The question here concerns BaGe3SnO9 (P-6c2): for what pressure is its mean nearest-neighbour distance equal to 1.8290 Å, within 0.0030 Å? I address it with PET-MAD-S 1.6, as implemented in UPET 0.3.1. Calculations are available only at the following settings: 0, 4, 8 and 16 GPa.

The first run, at 0 GPa, gives 1.8351 Å. It is known that pressure usually brings the atoms closer together. With the current value too high, this points me towards 4 GPa, where the result is 1.8209 Å. The closest I can get is 0 GPa, which gives 1.8351 Å. The target of 1.8290 Å lies between the results for 0 GPa and 4 GPa, neighbouring settings with no other available setting between them, and neither is within the tolerance. Joining the two results by a straight line, I find the target at about 1.7 GPa.